To identify which of 13 crystals with the antifluorite structure has a band gap of 4.04 eV within 0.06 eV, we calculate the candidates one at a time with PBE0@PBE in GPAW 26.7.0. We use crystal structures that were previously relaxed with PBEsol. The table collects the mean atomic mass of the candidates, which we know before starting.

```
candidate  mean atomic mass (u)
Na2Te                     57.86
Na2Se                     41.65
Rb2Se                     83.30
Rb2Te                     99.51
Li2O                       9.96
Na2O                      20.66
Li2Te                     47.16
Rb2S                      67.67
Be2C                      10.01
Li2S                      15.31
K2O                       31.40
Na2S                      26.01
Li2Se                     30.95
```

We rely on earlier results for crystals with the antifluorite structure, in which a higher mean atomic mass mostly accompanies a smaller band gap, to select among the candidates.

For Rb2Te, the first candidate, we obtain a band gap of 3.40 eV. The value falls short of the target, and we choose Rb2Se, whose mean atomic mass is lower at 83.30 u. It gives 3.45 eV. Since the result is too low, the next candidate has a lower mean atomic mass. For Rb2S (67.67 u), we obtain 3.75 eV. The last two results place the target at a mean atomic mass of about 52.56 u on a straight line. Nearest among the remaining crystals is Na2Te (57.86 u), which gave 3.51 eV. Here Na2Te breaks the expected trend, ending further from the target, and mean atomic mass therefore cannot decide alone. The search continues. To bring the value up, we select Na2Se, whose mean atomic mass of 41.65 u is lower, and obtain 3.62 eV. To bring the value up, we select K2O, whose mean atomic mass of 31.40 u is lower, and obtain 4.08 eV. With this result, the search finds the crystal that matches the target of 4.04 eV.